Finding the pressure that gives Na2Te (antifluorite) a chosen minimum direct gap

We want the minimum direct gap of Na2Te (antifluorite) to come to 2.9 eV, give or take 0.1 eV, by changing the pressure. Each run is a calculation with HSE06 in VASP 6.6.1. Before these calculations, the structures were relaxed with a different method, PBEsol. Only the following settings are available for runs: 0, 2, 4 and 6 GPa.

The first run, at 4 GPa, gives 3.3 eV. Too high, but a single point says nothing about the slope. We therefore run at 6 GPa, which gives 3.5 eV. If the value changes linearly, the target lies at about 0.0 GPa. So we take 0 GPa, the nearest setting, and find 2.9 eV. Since this is within the tolerance, the search is finished after three runs.